Using PBEsol in GPAW, we seek the thickness of a film with (110) faces for which the minimum direct gap of CaC2 (I4/mmm) comes to 1.940 eV, allowing a tolerance of 0.020 eV. Before these calculations, the structures had been relaxed with r2SCAN. Runs were possible at 8.1, 10.8, 13.5 and 16.2 Å and at no other settings, which limits the question to these points.

A first calculation at 13.5 Å gives 1.608 eV.

The result lies below the target, and with only one run the direction is unknown, so a second run follows at 8.1 Å, giving 1.945 eV.

The result falls within the tolerance, which ends the search after two runs.